We searched for the shear strain between [1-100] and [0001] that brings the mean nearest-neighbour distance of Rh3Ru7 (P-6m2) to 2.600 Å within 0.002 Å, calculating each setting with PBEsol in VASP 6.6.1. The available runs are restricted to 0, +1.5, +3 and +4.5 %, and intermediate settings were not computed.

At 0 %, the starting point, the result is 2.628 Å. With the first run at an extreme setting giving too high a value, there was only one way to go, and +1.5 % was run next, giving 2.614 Å. By a linear estimate from the last two results the target lies near +3.0 %, so the next run was at +3 %, the closest available, giving 2.601 Å. That is close enough to the target, 2.600 Å, and the search stops here after three runs.

Taken together, the runs described above are shown in the table below in the sequence in which they were done.

```
strain (%)	mean nearest-neighbour distance (Å)
0	2.628
1.5	2.614
3	2.601
```